Our task is to find a crystal. It should have a band gap of 1.48 eV, within 0.20 eV. The candidates are 9 crystals of space group P2_12_12_1, and we calculate them one by one with PBEsol in VASP 6.6.1. Before we start, let us look at what is known. Earlier calculations provide the formation energy of each candidate. The table lists them.

| candidate | formation energy (eV/atom) |
|---|---|
| LuAgSe2 | -1.1377 |
| SnF2 | -2.2574 |
| PbF2 | -2.3047 |
| Ba3B2As4 | -0.5319 |
| Ba3B2P4 | -0.6587 |
| Ba3B2N4 | -1.0724 |
| GeF2 | -2.0774 |
| PdSeS | -0.2976 |
| Ag2Se | -0.0529 |

We can use earlier results for crystals of space group P2_12_12_1. In these, a higher formation energy usually comes with a smaller band gap. So the formation energy helps us choose.

Let us begin with PdSeS. Its band gap is 0.00 eV. The value lies below the target. The next candidate should have a lower formation energy. Ba3B2N4 has -1.0724 eV/atom, and it gives 2.46 eV. A straight line through the last two results puts the target at a formation energy of about -0.7637 eV/atom. Of the remaining candidates, Ba3B2P4 comes nearest (-0.6587 eV/atom), and it gives 1.49 eV. This crystal fits. The search is over.